Setting the basal-plane product of resistivity and mean free path of MoC (WC type) by varying the pressure

We seek the pressure at which MoC (WC type) has a basal-plane product of resistivity and mean free path of 15.568 ×10⁻¹⁶ Ω m². A deviation of 0.020 ×10⁻¹⁶ Ω m² is accepted. The basal-plane product of resistivity and mean free path is calculated with PBE, using Quantum ESPRESSO 7.5. Calculations are available only at the following settings: 0, 3, 6, 9 and 12 GPa.

The first setting is 0 GPa. It gives 15.680 ×10⁻¹⁶ Ω m². The value from the first run is too high. That run used the outermost setting, so nothing lies further in that direction. We therefore turn to 3 GPa, and obtain 15.559 ×10⁻¹⁶ Ω m². The target of 15.568 ×10⁻¹⁶ Ω m² is thus met. The search required two runs.